## Finding a crystal with a set band gap among crystals of space group Cmmm

In this section I try to find which of 8 crystals of space group Cmmm has a band gap of 3.1 eV to within 0.1 eV, calculating the band gap of one candidate after another with rSCAN in GPAW 26.7.0. Earlier calculations provide the mean nearest-neighbour distance of all the candidates, and these values are collected in the following table.

| candidate | mean nearest-neighbour distance (Å) |
|---|---|
| TaGa | 2.7546 |
| HfSnO4 | 2.0640 |
| HfGeO4 | 1.9310 |
| SnSiO4 | 1.8352 |
| SiGeO4 | 1.8067 |
| TiMo | 2.6540 |
| Lu2CoRu5B4 | 2.2784 |
| GeSnO4 | 1.9195 |

Earlier results for crystals of space group Cmmm show that those with a larger mean nearest-neighbour distance mostly have a smaller band gap, and this trend was used to guide the choice of candidates.

Starting with TaGa, the band gap comes out as 0.0 eV. Because the last result is too low, HfSnO4 was taken next, as its mean nearest-neighbour distance of 2.0640 Å is smaller, and the calculation gives 3.1 eV. That is within the tolerance, which identifies this crystal as the one being searched for.